To find the strain along [001] under uniaxial stress that brings the band gap of ZrTi3O8 (P-4m2) to 2.14 eV (within 0.01 eV), a series of PBE calculations was run in Quantum ESPRESSO. Only the following settings can be checked: -3, -1.5, 0, +1.5 and +3 %.

At 0 %, the starting point, the result is 2.08 eV. That is too low, and one run does not show which way to go. A second run at +1.5 % gives 2.14 eV. The result meets the target (2.14 eV) within tolerance. Search complete.